The question for this entry: which of 10 crystals that contain aluminium has a minimum direct gap of 4.17 eV, within 0.05 eV? We calculate the minimum direct gap with PBEsol in Elk, one candidate at a time. The atomic positions and cell shapes used here were obtained earlier with r2SCAN.

Below is the mean atomic mass of each candidate, known before the search starts.

| candidate | structure | mean atomic mass (u) |
|---|---|---|
| SrLaAlO4 | I4mm | 45.36 |
| Al2O3 | R3m | 20.39 |
| AlGaBN3 | P3m1 | 24.92 |
| La2ScAlO6 | R-3 | 44.58 |
| AlP | zinc blende | 28.98 |
| AlO | I4/mmm | 21.49 |
| AlN | wurtzite | 20.49 |
| AlBiO3 | R3c | 56.79 |
| AlN | rock salt | 20.49 |
| Al3InAsP3 | Pmm2 | 45.45 |

Earlier results for crystals that contain aluminium show that those with a higher mean atomic mass mostly have a smaller minimum direct gap. We use this to guide the choice among the candidates.

We start with AlO, which gives 3.17 eV.

To bring the value up we choose a lower mean atomic mass: Al2O3 has 20.39 u and gives 4.16 eV.

The result lies within the tolerance, so this crystal is the one we wanted.